Which biaxial strain in the (111) plane gives NaBr (rock salt) a volume per atom of 27.465 Å³, within 0.050 Å³? Calculations with PBE+SOC in SIESTA settle this. We pick the answer from -1.5, -0.75, 0, +0.75 and +1.5 %, because those are the only settings we can run.

Our first run uses +1.5 % and returns 27.880 Å³. The current value is too high. Physics tells us that stretching a crystal usually gives it more volume. On that basis we pick 0 % next and get 27.430 Å³. That is within the tolerance, so no further runs are needed. Exactly 27.465 Å³ would come at about +0.117 %, by interpolation between the runs.